## A search among crystals of space group P3m1 for a given transverse speed of sound

One of 12 crystals of space group P3m1 with a transverse speed of sound of 4.176 km/s, within a tolerance of 0.100 km/s, is sought. The candidates are calculated in turn with PET-OMat-S, using UPET.

Values of the mean atomic mass, known beforehand for every candidate, are collected in the following table.

```
candidate	mean atomic mass (u)
Ga3InP4	55.99
Ga3As2P	65.00
CuAg	85.71
Al4AsP3	34.47
ZrNbCN	52.54
Al2AsP	39.96
TaNbC	95.29
Cd2TeSe	107.85
VSnPbC	97.22
ScAl3Ga2N6	29.12
TaWC	125.60
Cu2AgRh	84.47
```

Among crystals of space group P3m1, earlier results indicate that the transverse speed of sound is mostly lower where the mean atomic mass is higher. The candidates are selected with this in mind.

For the first candidate, Cd2TeSe, the calculation gives 1.591 km/s. A crystal with a lower mean atomic mass is needed because the last value is too low. The choice falls on ScAl3Ga2N6 (mean atomic mass 29.12 u), which gives 4.716 km/s. A straight line through the last two results places the target at a mean atomic mass of about 42.72 u. Of the candidates left, Al2AsP comes nearest, with 39.96 u, and it gives 3.798 km/s. From a straight line through the two most recent results, a mean atomic mass of about 35.50 u is expected to meet the target. The next candidate is Al4AsP3, whose mean atomic mass of 34.47 u comes closest, and the result is 4.085 km/s. With this, the crystal that was sought has been found.